Locating a target change in volume per atom among point defects in crystals that contain sulfur

We want to find, among 16 point defects in crystals that contain sulfur, one whose change in volume per atom is 2.094 % to within 0.200 %. Each candidate is calculated in turn with PET-OMat-S+D3(BJ) in UPET. Earlier calculations provide the distance to the site's neighbours of each candidate, and we list these values here.

```json
[
  {"candidate": "WMo3Se3S5", "crystal structure": "Pm", "defect": "As-doped, cell of 24 atoms", "mean distance to neighbours (Å)": 2.5674},
  {"candidate": "Mo4TeSe4S3", "crystal structure": "Cm", "defect": "Br-doped, cell of 24 atoms", "mean distance to neighbours (Å)": 2.5745},
  {"candidate": "ZnCdHgS3", "crystal structure": "C2", "defect": "Li-doped, cell of 24 atoms", "mean distance to neighbours (Å)": 2.4624},
  {"candidate": "Mo2TeSe2S", "crystal structure": "P3m1", "defect": "12.5% Sb", "mean distance to neighbours (Å)": 2.8043},
  {"candidate": "ZrSnSe2S2", "crystal structure": "Pm", "defect": "As-doped, cell of 24 atoms", "mean distance to neighbours (Å)": 2.7633},
  {"candidate": "WMo3S8", "crystal structure": "Pmm2", "defect": "Re-doped, cell of 24 atoms", "mean distance to neighbours (Å)": 2.3929},
  {"candidate": "TiSn2S6", "crystal structure": "P-3m1", "defect": "V-doped, cell of 36 atoms", "mean distance to neighbours (Å)": 2.4200},
  {"candidate": "Ga2SeS", "crystal structure": "P-6m2", "defect": "Sn-doped, cell of 32 atoms", "mean distance to neighbours (Å)": 2.6101},
  {"candidate": "Hf2TiSe3S3", "crystal structure": "P3m1", "defect": "I-doped, cell of 36 atoms", "mean distance to neighbours (Å)": 2.8470},
  {"candidate": "Sn3Se4S2", "crystal structure": "P3m1", "defect": "Hf-doped, cell of 36 atoms", "mean distance to neighbours (Å)": 2.6812},
  {"candidate": "Be3HgS4", "crystal structure": "Cm", "defect": "8.33% Ga", "mean distance to neighbours (Å)": 2.3047},
  {"candidate": "WSeS", "crystal structure": "P-6m2", "defect": "Fe-doped, cell of 24 atoms", "mean distance to neighbours (Å)": 2.3314},
  {"candidate": "Mg4Te2SeS", "crystal structure": "Amm2", "defect": "N-doped, cell of 32 atoms", "mean distance to neighbours (Å)": 2.0421},
  {"candidate": "In4Se3S", "crystal structure": "C2/m", "defect": "12.5% Pb", "mean distance to neighbours (Å)": 2.8317},
  {"candidate": "Zn2SeS", "crystal structure": "P6_3mc", "defect": "N-doped, cell of 32 atoms", "mean distance to neighbours (Å)": 1.9796},
  {"candidate": "Mo2SeS3", "crystal structure": "P2_1/m", "defect": "Te-doped, cell of 24 atoms", "mean distance to neighbours (Å)": 2.6998}
]
```

The choice is guided by a trend seen in earlier results for point defects in crystals that contain sulfur: a larger distance to the site's neighbours mostly comes with a larger change in volume per atom. We begin with Mo2TeSe2S with 12.5% Sb, which gives 3.247 %. This is too high, so we turn to a crystal with a smaller distance to the site's neighbours: Sn-doped Ga2SeS, with 2.6101 Å. It gives 0.927 %. Joining the two most recent results by a straight line, the target should lie at a distance to the site's neighbours of roughly 2.7078 Å. We therefore try Te-doped Mo2SeS3 (2.6998 Å) and obtain 1.915 %. This crystal is the one we were looking for, found after three runs.